Screening crystals that contain magnesium for a chosen value of minimum direct gap

The question is which of 8 crystals that contain magnesium has a minimum direct gap of 1.91 eV to within 0.20 eV. The minimum direct gap is obtained candidate by candidate from GLLB-SC calculations in GPAW. The calculations use crystal structures that had already been relaxed with another method, PBE.

What we know beforehand is the mean atomic mass of every candidate, listed here:

```
candidate      structure  mean atomic mass (u)
MgSiN2            Pna2_1                    20
MgZnO2             I-42d                    30
MgZnCd2Te4           I-4                   103
MgCdSiGeO6            R3                    33
Ba2MgB6O12           R-3                    26
Mg3Zn5O8            Imm2                    33
MgZnSiGeO6            R3                    29
BaSrCaMgSi2O8       P3m1                    34
```

Since earlier results for crystals that contain magnesium show that a higher mean atomic mass mostly comes with a smaller minimum direct gap, we choose the next candidate with this in mind. Beginning with Mg3Zn5O8, we find a minimum direct gap of 3.80 eV. That is too high, so the next candidate should have a higher mean atomic mass: BaSrCaMgSi2O8, with 34 u, which gives 8.45 eV. With BaSrCaMgSi2O8, the value moved away from the target instead of towards it, which shows that the mean atomic mass is not the only factor. We continue the search. Since the result is above the target, we turn to a crystal with a higher mean atomic mass, namely MgZnCd2Te4 (103 u). It gives 2.03 eV. This crystal satisfies the target of 1.91 eV, which ends the search.